Among 11 crystals that contain phosphorus, one with a shear modulus of 30.8 GPa within 3.0 GPa is sought. Candidates are calculated one after the other with PET-MAD-S 1.6 using UPET.

Values of the mean nearest-neighbour distance, obtained in earlier calculations, are available for all candidates and are given below.

| candidate | structure | mean nearest-neighbour distance (Å) |
|---|---|---|
| AlGaInAsP2 | Pmm2 | 2.4137 |
| Ga5Sb3P2 | R3m | 2.4777 |
| W3PN2 | R32 | 2.1942 |
| AlGaInSb2P | C222_1 | 2.5662 |
| Ga2InAsP2 | P3m1 | 2.4266 |
| Ga4Sb2AsP | Pm | 2.4614 |
| K2Mg2SbP | P4mm | 2.9941 |
| Ta2PN2Cl | Pc | 2.2218 |
| AlB3P2N2 | Amm2 | 1.7712 |
| In5SbAs3P | R3m | 2.6326 |
| Pt2PN3 | P2_1 | 1.7288 |

As earlier results for crystals that contain phosphorus show, those with a larger mean nearest-neighbour distance mostly have a lower shear modulus, and this relationship informs the order in which candidates are examined.

The calculation for AlGaInAsP2, taken first, gives 38.9 GPa. To lower the result, a candidate with a larger mean nearest-neighbour distance is selected, namely Ga5Sb3P2 (2.4777 Å). It yields 34.8 GPa. This value is too high, so a crystal with a larger mean nearest-neighbour distance is considered next: In5SbAs3P, whose mean nearest-neighbour distance is 2.6326 Å. It gives 24.2 GPa. A linear estimate from the last two results puts the target near a mean nearest-neighbour distance of 2.5362 Å. The closest remaining candidate is AlGaInSb2P (2.5662 Å), which yields 29.7 GPa. This crystal is therefore the one that was sought, and the search ends after four runs.